The task here is to pick out, from 13 crystals that contain copper, one with a volume per atom of 23.092 Å³ to within 0.700 Å³. The volume per atom is calculated one crystal after another, using rev-vdW-DF2 in VASP. Each candidate's mean atomic mass is already available. The list:

```
candidate   structure  mean atomic mass (u)
MgCuSe2          P4mm                 61.45
CdCuPb2O4        P4mm                 81.79
CuBr2       CdI2 type                 74.45
SrGaCuP2        I-4m2                 56.57
CuO2             R-3m                 31.85
NiCuTeSe         Pmm2                 82.20
CuO              Cmce                 39.77
Cu2HgPbTe4      I-42m                130.66
Cu2SnPbTe5       P3m1                121.22
CuO            P3_221                 39.77
CuMoP2S6           C2                 41.38
CuF            I4/mmm                 41.27
BeCu2SiC2       P-6m2                 31.37
```

Past results on crystals that contain copper point one way. A higher mean atomic mass usually comes with a larger volume per atom, and that helps decide what to try. Candidate 1 is CuMoP2S6, with a volume per atom of 19.425 Å³. Too low. Going to a higher mean atomic mass, I picked SrGaCuP2 (56.57 u), which gives 19.156 Å³. With SrGaCuP2, the result moved off target despite its mean atomic mass. The search goes on. As the value falls short of the target, the next candidate is chosen with a higher mean atomic mass. This is CuBr2 (74.45 u), which yields 23.225 Å³. So this crystal is the one, and no further candidates need checking.